Finding the share of Si replaced by Sn that gives SiGe (wurtzite) a wanted lattice parameter a

Our aim is to tune the share of Si replaced by Sn until the lattice parameter a of SiGe (wurtzite) equals 3.90 Å within 0.02 Å, with every step computed using PET-OMAD-S in UPET 0.3.1. In answering it, we can draw only on calculations at 0, 33.3, 50, 83.3 and 100 %, the settings at which runs are possible.

A first calculation at 100 % returns 4.30 Å. An extreme setting was used for the first run, and the value it produced is too high. This leaves settings on one side only, and the natural next step is 50 %. That run gives 4.10 Å.

If the last two results are joined by a straight line, the target falls at about 0 %. The closest setting on offer is 0 %, which gives 3.90 Å. With this result inside the tolerance, the search stops, having taken three runs in total.

The following table brings together all of these runs and keeps them in the order in which they were made.

| share replaced (%) | a (Å) |
|---|---|
| 100 | 4.30 |
| 50 | 4.10 |
| 0 | 3.90 |